**A screen of crystals that contain magnesium for a given minimum direct gap**

We look for a minimum direct gap of 3.0 eV, within 0.2 eV, among 16 crystals that contain magnesium. Each candidate is calculated separately. The method is PBE, the program SIESTA 5.4.2. The atomic positions and cells had been relaxed with PBEsol before these runs. For each candidate we already know the mean atomic mass:

| candidate | structure | mean atomic mass (u) |
|---|---|---|
| LaMgScO4 | I4mm | 38.88 |
| MgZr2PbO6 | Pmm2 | 50.99 |
| Mg2ZrHfO6 | P4/mmm | 41.43 |
| MgSiN2 | Pna2_1 | 20.10 |
| Mg6SeS5 | P3m1 | 32.09 |
| Mg2ZnSnO4 | I4mm | 37.09 |
| Mg3BeO4 | P3m1 | 18.24 |
| MgTiO3 | R-3 | 24.03 |
| Mg6ZnO7 | C2/m | 23.09 |
| MgZnAl4O8 | F-43m | 23.26 |
| Mg2Al3InO8 | R-3m | 26.60 |
| MgZn2CdO4 | Amm2 | 41.43 |
| LaMg2NbO6 | Fm-3m | 37.64 |
| MgSn2O5 | Cmcm | 42.71 |
| Mg2ZnCdO4 | P4mm | 36.30 |
| MgPbO2 | Amm2 | 65.88 |

Earlier results for crystals that contain magnesium show a pattern. Those with a higher mean atomic mass mostly have a smaller minimum direct gap. We use this to choose the next candidate.

The first candidate is Mg2ZnSnO4. Its minimum direct gap comes out as 2.3 eV. The result is too low. A crystal with a lower mean atomic mass should help. We choose Mg6SeS5, at 32.09 u, and get 3.0 eV. With this crystal the search is complete.